At which biaxial strain in the (001) plane does the volume per atom of Si2GeO6 (C2) come to 12.58 Å³? The tolerance is 0.05 Å³. Runs are done with PBEsol in SIESTA. The choice is limited to -2.4, -1.2, 0, +1.2 and +2.4 %. Runs at other settings are not possible.

The first run is at 0 %. It gives 12.35 Å³.

Stretching a crystal usually gives it more volume. The value so far is too low. So +1.2 % is tried next. It gives 12.59 Å³. This lies within the tolerance. The search ends.